Tuning the mean nearest-neighbour distance of ZnO (wurtzite) by share of Zn replaced by Cd

Using the unnamed code with r2SCAN+rVV10, runs at several values of the share of Zn replaced by Cd are made until the mean nearest-neighbour distance of ZnO (wurtzite) is within 0.006 Å of 1.963 Å. Runs are available only at the following settings: 0, 33.3, 66.7 and 83.3 %.

The search starts at 33.3 %, which gives 1.998 Å.
That is too high. One run does not show which way to go, so a second run follows at 0 %. It gives 1.964 Å.
That is within the tolerance, so the search ends here.